The task was to find the biaxial strain in the (11-20) plane that brought the band gap of ZrSi4GeN8 (R3m) to 1.48 eV, within 0.02 eV. Calculations were done with GFN1-xTB in tblite 0.8.0. The search was limited to the settings for which runs were possible, namely -1, 0, +1 and +2 %.

The search began at 0 %, with a result of 1.58 eV.

The value was above the target, and the direction was not yet known, so we tried +2 % next. This gave 1.42 eV.

From a straight line through the last two points, the target lay at about +1.2 %. The run at +1 %, the nearest setting, gave 1.53 eV.

Between the neighbouring settings +1 % and +2 % the result passed the target of 1.48 eV, but both values were outside the tolerance. We therefore recorded +1 %, whose value of 1.53 eV was closest, and noted that a straight line between the two results reached the target at about +1.5 %.